Search for the share of Ca replaced by Zn that sets the volume per atom of CaTe (NiAs type)

This section searches for the share of Ca replaced by Zn that gives CaTe (NiAs type) a volume per atom of 30.49 Å³, with a tolerance of 0.40 Å³. All runs use PET-OMat-S, as implemented in UPET. Calculations are available only at 0, 33.3, 50, 83.3 and 100 %.

We start at 83.3 %, which gives 25.80 Å³. The value is below the target. Since a single run gives no direction, a second run follows at 100 %, with 24.20 Å³. A straight line through the two latest runs meets the target at roughly 34 %. The next run is therefore at 33.3 %, the nearest available setting, giving 30.54 Å³. With this result inside the tolerance, the search is complete after three runs.